## Selecting among crystals with the rock-salt structure by Debye temperature

Which of 12 crystals with the rock-salt structure has a Debye temperature of 1086.9 K, within 30.0 K? The candidates were calculated one at a time with PET-OMat-S in UPET 0.3.1 to answer this. For each candidate, the mean nearest-neighbour distance is already known from previous calculations and is shown below.

```
candidate,mean nearest-neighbour distance (Å)
InS,2.845
ZrAs,2.735
AlN,2.034
ScBi,3.020
CdS,2.752
GeSb,2.915
CuO,2.122
TaP,2.529
TiC,2.169
ZnTe,2.892
TmN,2.406
BaTe,3.545
```

The choice of candidates was guided by a trend seen earlier for crystals with the rock-salt structure: where the mean nearest-neighbour distance is larger, the Debye temperature is mostly lower.

ZrAs is taken first, and its Debye temperature comes to 312.2 K. Being too low, the result leads to AlN, a candidate with a smaller mean nearest-neighbour distance of 2.034 Å. Its calculation gives 1097.7 K. That matches 1086.9 K within the tolerance, so this crystal is the one being looked for.